CoRuMo4 (R-3m): matching a target density of states near the Fermi level by adjusting the pressure

For CoRuMo4 (R-3m), we look for the pressure at which the density of states near the Fermi level comes to 1.330 states/eV per atom within 0.006 states/eV per atom. All runs use LDA and are done in FLEUR. Structural relaxation was done in a separate step with PBEsol, ahead of these calculations. Runs can be done at 0, 1.5, 3 and 6 GPa, but not at any setting in between or beyond.

We start at 6 GPa and get 1.271 states/eV per atom. The value from the first run, taken at one end of the settings, is too low. Settings on one side are all that is left to try. Next comes 3 GPa, giving 1.331 states/eV per atom. That meets the target of 1.330 states/eV per atom. The search is complete after two runs.